## Finding the strain along [001] under uniaxial stress that gives SiGeO4 (P2_1/c) a chosen volume per atom

For SiGeO4 (P2_1/c), we look for the strain along [001] under uniaxial stress at which the volume per atom comes to 8.515 Å³, within 0.008 Å³. Each run is a calculation with PET-OMAD-S+D3(BJ) in UPET 0.3.1. Calculations are available only at the following settings: -1, 0, +1 and +2 %.

Our starting point is 0 %, which gives 8.498 Å³.

The value so far is too low. Since stretching a crystal usually gives it more volume, the next setting should lie on the side this indicates, so we try +1 %. It gives 8.537 Å³.

The search ends without a matching setting. Between 0 % and +1 %, which lie next to each other, the result passes through 8.515 Å³, but neither of them comes within the tolerance. Of the two, 0 % is closer, with 8.498 Å³. Interpolating linearly, the target would be reached at about +0.4 %.